We search 15 crystals that contain aluminium for one with a bulk modulus of 174.5 GPa, give or take 7.0 GPa, running PET-OMAD-S in UPET for one candidate at a time.

Earlier calculations supply the formation energy of the candidates. They appear in the following table.

\begin{tabular}{lr}
\hline
candidate & formation energy (eV/atom) \\
\hline
Al3Ga3SbAs3P2 (Cm) & -0.35 \\
K4AlAgSn2 (C2/m) & -0.15 \\
AlGaIn4AsP5 (Cm) & -0.27 \\
AlRu3Si2 (P-3m1) & -0.76 \\
AlGa3In2N6 (P3m1) & -0.48 \\
Al2InBi2As (Cm) & -0.02 \\
ScAlGa2N4 (P3m1) & -1.07 \\
YScAlN3 (P2/m) & -1.59 \\
Ta3AlC (Pm-3m) & -0.29 \\
Ga3AlN4 (Pm) & -0.83 \\
YSc2AlN4 (R3m) & -1.75 \\
Al5GaAsP5 (Pmm2) & -0.51 \\
Al5As3P2 (Cm) & -0.48 \\
Al4AsPN2 (P-42m) & -0.68 \\
Al2Cu (I4/mcm) & -0.17 \\
\hline
\end{tabular}

For crystals that contain aluminium, earlier results link a higher formation energy to a lower bulk modulus in most cases. That guides which candidate comes next.

We start with Al2Cu and get 101.3 GPa. The result lies below the target. Next is Al4AsPN2, whose formation energy is lower (-0.68 eV/atom), and it yields 115.6 GPa. Below target, so a lower formation energy is next: ScAlGa2N4 (-1.07 eV/atom) gives 172.2 GPa. The result meets the target of 174.5 GPa, so this crystal is the answer.